Pressure as a means of setting the minimum direct gap of Cl (Cmce)

This entry records the search for the pressure at which the minimum direct gap of Cl (Cmce) reaches 3.00 eV, within 0.01 eV. Each run is an HLE16 calculation performed in VASP. The crystal structures had been relaxed with HSE06+D3 before these calculations were performed. Calculations are available only at the following settings: 0, 1.5, 3 and 6 GPa.

The first run, at 0 GPa, gives 3.13 eV. At the extreme setting used first, the value was too high. This leaves only the settings on one side to be tried. The run at 1.5 GPa gives 3.00 eV. This value meets the target of 3.00 eV within the tolerance, which concludes the search.